This entry determines, by PBE calculations in the unnamed code, the share of B replaced by Al at which BP (wurtzite) attains a band gap of 1.412 eV within 0.040 eV. Calculations can be done at 0, 33.3, 50, 83.3 and 100 % and at no other settings.

A first calculation at 33.3 % yields 1.112 eV. The value is below the target. A single run does not tell me the direction, so I try 50 % next and get 1.228 eV. On a straight line through the last two runs the target lies at about 76 %, so I go to 83.3 %, the nearest setting on offer. It gives 1.390 eV. This is within the tolerance, so I stop here.